For ReMoTe4 (P-6m2), we search for the pressure that brings the mean nearest-neighbour distance to 2.705 Å within 0.001 Å. Each run is a rev-vdW-DF2 calculation in VASP 6.6.1. We can run the calculation at 0, 1, 2 and 3 GPa, and at no other setting.

We start at 0 GPa and obtain 2.719 Å. The result so far is too high, and pressure usually brings the atoms closer together. On that basis the search continues with 1 GPa, which returns 2.714 Å.

A straight line through the last two runs reaches the target at about 2.8 GPa. The nearest available setting is 3 GPa, which gives 2.705 Å. That is close enough to the target of 2.705 Å, and the search stops after three runs.

All runs from this section are summarised below, listed in the order in which they were done.

| pressure (GPa) | mean nearest-neighbour distance (Å) |
|---|---|
| 0 | 2.719 |
| 1 | 2.714 |
| 3 | 2.705 |